### Finding the biaxial strain in the (001) plane that gives Ti3Te4 (C2/m) a wanted volume per atom

The task: find the biaxial strain in the (001) plane at which Ti3Te4 (C2/m) has a volume per atom of 24.425 Å³, to within 0.040 Å³. Each run is a PBE calculation in VASP. The choice is limited to -1, -0.5, 0, +0.5 and +1 %, the only settings at which runs can be made.

The search begins at 0 %, which gives 24.227 Å³. Because stretching a crystal usually gives it more volume, a value that is too low points to +0.5 %. That run gives 24.402 Å³. That is close enough to the target of 24.425 Å³, and we are done after two runs.